### Which of the crystals with the rock-salt structure has the wanted lattice parameter a

The question here is which of 11 crystals with the rock-salt structure has a lattice parameter a of 7.29 Å, within 0.10 Å. The lattice parameter a is calculated with PBE+D3(BJ) in Quantum ESPRESSO 7.5, one candidate at a time.

Before the search, we already know the mean atomic mass of each candidate, as listed below.

<table>
<tr><th>candidate</th><th>mean atomic mass (u)</th></tr>
<tr><td>MgO</td><td>20</td></tr>
<tr><td>KCl</td><td>37</td></tr>
<tr><td>CsI</td><td>130</td></tr>
<tr><td>NaF</td><td>21</td></tr>
<tr><td>BaS</td><td>85</td></tr>
<tr><td>MgS</td><td>28</td></tr>
<tr><td>RbI</td><td>106</td></tr>
<tr><td>NaI</td><td>75</td></tr>
<tr><td>SrS</td><td>60</td></tr>
<tr><td>KI</td><td>83</td></tr>
<tr><td>CsBr</td><td>106</td></tr>
</table>

We rely on a trend seen in earlier results for crystals with the rock-salt structure. Those with a higher mean atomic mass mostly have a larger lattice parameter a.

For the first candidate, BaS, the lattice parameter a comes out as 6.37 Å. Too low. Moving to a higher mean atomic mass, the search takes RbI, at 106 u, which returns 7.32 Å. The search therefore ends with this crystal.